The task is to identify which of 14 crystals that contain barium reaches a volume per atom of 14.53 Å³ within 0.30 Å³. Calculations with PBE+U in VASP 6.6.1 treat one candidate at a time. Each candidate's mean atomic mass is known in advance and appears in the following table.

| candidate | structure | mean atomic mass (u) |
|---|---|---|
| Ba4EuTi2N6 | P-1 | 67.77 |
| Ba2CrSn2O8 | P4bm | 53.24 |
| Ba6Cr5O15 | R32 | 50.92 |
| Ba5Mn2SbO10 | I4/mmm | 59.90 |
| Ba2NiOF5 | C2/c | 49.37 |
| BaLiMnF6 | Cc | 34.80 |
| BaEu2Zr2S7 | I4/mmm | 70.68 |
| BaLaCoO4 | Aea2 | 57.02 |
| BaSrFeF6 | Aea2 | 43.86 |
| Ba2Mn3F10 | C2/m | 41.96 |
| CsBaCrO3 | Cmce | 61.71 |
| Ba2Pr2Co4O11 | I4/mmm | 50.96 |
| Ba2YFe4O8 | Cmmm | 47.66 |
| BaCrSi2O7 | Cmcm | 32.50 |

Earlier results for crystals that contain barium show that those with a higher mean atomic mass mostly have a larger volume per atom. This guides the choice of candidates.

First, Ba2NiOF5 is calculated, giving a volume per atom of 15.59 Å³.

To bring the value down, the next candidate is Ba2YFe4O8, with a lower mean atomic mass of 47.66 u. Its result is 14.48 Å³.

The crystal therefore meets the requirement, and no further candidate is examined.